# Finding a crystal with a set shear modulus among crystals of four elements

The question for this entry: which of 9 crystals of four elements has a shear modulus of 89 GPa, within 3 GPa? We calculate the shear modulus with MACE-MPA-0 in MACE 0.3.16, one candidate at a time.

Before starting, it helps to have the mean nearest-neighbour distance of each candidate at hand. These values come from earlier calculations:

\begin{tabular}{lrr}
\hline
candidate & structure & mean nearest-neighbour distance (Å) \\
\hline
AlGa2SbN2 & Cm & 2.039 \\
TaAl8CuRh2 & Cmmm & 2.569 \\
Ge2Sn2TeSe3 & Cm & 2.778 \\
Nb4VAlN6 & P3m1 & 2.127 \\
YScAlN3 & Pm & 2.138 \\
Na4ZnAsP & R3m & 2.655 \\
YScTi2O6 & P-3m1 & 2.039 \\
InFeNiO4 & R3m & 2.031 \\
Ni4SiGeO8 & F-43m & 1.832 \\
\hline
\end{tabular}

Earlier results tell us that for crystals of four elements, the shear modulus is mostly lower when the mean nearest-neighbour distance is larger. That guides the choice here.

For TaAl8CuRh2, the first candidate, the shear modulus is 52 GPa.

Since we fell short, we look for a smaller mean nearest-neighbour distance. YScAlN3, at 2.138 Å, gives 87 GPa.

That meets the target of 89 GPa within the tolerance, and the search stops here.